Using PBE in Quantum ESPRESSO, I searched for the thickness of a film with (0001) faces that gives AlGaO3 (R-3) an electron affinity of 2.93 eV, within 0.01 eV. Runs were possible only at 4.5, 8.9, 13.4 and 17.9 Å, so the answer is limited to these settings.

The first run, at 8.9 Å, gives 2.99 eV.

The value is too high. With only one run the direction is unknown, so I try 13.4 Å next, which gives 2.93 eV.

This result is within the tolerance, which ends the search after two runs.